# Searching point defects in crystals that contain silver for a target defect formation energy

The task: find one of 13 point defects in crystals that contain silver whose defect formation energy is 4.3 eV, within 0.2 eV. We calculate candidates one by one with r2SCAN in VASP. The table below shows the maximum shift of a host atom for each candidate, taken from earlier calculations.

| candidate | crystal structure | defect | max. shift of a host atom (Å) |
|---|---|---|---|
| Cs2AgBiF6 | Fm-3m | Ag-on-Cs antisite, cell of 30 atoms | 0.89 |
| Cu3AgO2 | R-3m | Ag vacancy, cell of 23 atoms | 0.20 |
| YAg | CsCl type | Ag vacancy, cell of 31 atoms | 0.03 |
| Li2AgSn | Heusler | Ag-on-Sn antisite, cell of 32 atoms | 0.04 |
| TaAgO3 | R-3c | Ta vacancy, cell of 39 atoms | 1.01 |
| Na4Ag4Te2SeS | I4mm | Na vacancy (next to 4 Ag, 1 Se and 4 Te), cell of 23 atoms | 0.10 |
| Ag6AuPd | P4/mmm | Au-on-Pd antisite, cell of 32 atoms | 0.02 |
| BaAgAs | P6_3/mmc | Ba vacancy, cell of 23 atoms | 0.12 |
| Na3In2Ag | Fd-3m | In-on-Na antisite, cell of 24 atoms | 0.11 |
| AgAu3 | Cu3Au type | Au-on-Ag antisite, cell of 32 atoms | 0.01 |
| AgBr | rock salt | Ag vacancy, cell of 31 atoms | 0.07 |
| Na3AgS2 | Ibam | S vacancy, cell of 23 atoms | 0.40 |
| Li2InAg | F-43m | Li vacancy (next to 4 In and 4 Li), cell of 31 atoms | 0.16 |

Earlier data on point defects in crystals that contain silver show a trend. Those with a larger maximum shift of a host atom mostly also have a higher defect formation energy. We let this trend guide the search.

The search begins with the Au-on-Pd antisite in Ag6AuPd, at a defect formation energy of 0.1 eV. We need a higher value, so we move to a larger maximum shift of a host atom. The S vacancy in Na3AgS2 has 0.40 Å and gives 3.8 eV. This is too low. So we pick a crystal with a larger maximum shift of a host atom: the Ag-on-Cs antisite in Cs2AgBiF6, with 0.89 Å. It gives 4.3 eV. This is within the tolerance of the target, and the search stops after three runs.